## HfPt6Si6 (P6/mmm): setting the lattice parameter a by pressure

At which pressure does HfPt6Si6 (P6/mmm) reach a lattice parameter a of 5.4734 Å, to within 0.0050 Å? This is settled by PET-OMat-S calculations run in UPET. Only 0, 2.5, 5 and 10 GPa are available as settings for the runs.

The search starts at 0 GPa, which gives 5.5012 Å.
With the value too high and the fact that pressure usually shortens the lattice parameters, 2.5 GPa is the next setting to run. It yields 5.4716 Å.
This meets the tolerance. Search finished.